# Screening crystals that contain silver by shear modulus

We calculate the shear modulus of 14 crystals that contain silver with PET-OMAD-S in UPET 0.3.1, one candidate at a time, until one comes within 1.0 GPa of 13.6 GPa.

Here is the formation energy for each candidate, as found in earlier calculations.

| candidate | formation energy (eV/atom) |
|---|---|
| AgMo (Cmmm) | 0.4702 |
| Na2InAgP2 (P-4m2) | −0.2479 |
| Al6CuAg (P4/mmm) | −0.0003 |
| Ca2AgGe (Amm2) | −0.4530 |
| InAg2Au (P3m1) | 0.0110 |
| K3AgCl4 (Pm-3m) | −1.5322 |
| NaAgTe (P4/nmm) | −0.5104 |
| Al3Ag (I4/mmm) | 0.0289 |
| CuAg2PS4 (I-4) | −0.2390 |
| Al5Ag3 (P4/mmm) | −0.0163 |
| Mg2ZnAg (Heusler) | −0.1596 |
| Cs2InAgBr3Cl3 (Cmmm) | −1.3098 |
| Nb3Ag (P2/m) | 0.1615 |
| LaAg (CsCl type) | −0.3394 |

Earlier results for crystals that contain silver show that those with a higher formation energy mostly have a higher shear modulus. This guides which candidate to try next.

Our first calculation is for Nb3Ag, with a result of 42.1 GPa. The result is above the target. Next is NaAgTe, whose formation energy is lower at −0.5104 eV/atom, and it comes out at 11.8 GPa. A linear estimate from the last two results points to a formation energy of roughly −0.4705 eV/atom. We take Ca2AgGe, at −0.4530 eV/atom the nearest one left, and obtain 18.3 GPa. This is where the search stops. Judging by the results and the guiding rule, a matching crystal would have a formation energy somewhere between −0.5104 eV/atom and −0.4530 eV/atom. Among the candidates not yet tried, none lies there. The closest result so far is 11.8 GPa, for NaAgTe.